## Determination of the biaxial strain in the (010) plane that yields a target in-plane stress in NbW2MoS8 (Pmm2)

At which biaxial strain in the (010) plane does the in-plane stress of NbW2MoS8 (Pmm2) come to 5.174 GPa, within 0.600 GPa? This is determined from PBE+D3(BJ) calculations carried out in the unnamed plane-wave code. Within the present scheme, calculations are possible exclusively at -2, -1, +1 and +2 %.

A first calculation at +1 % gives 2.675 GPa.

The current value is too low. It is known that more stretching needs more tensile stress. The search therefore moves to +2 %, which yields 5.172 GPa.

The target, 5.174 GPa, is thus reached within the tolerance after two runs.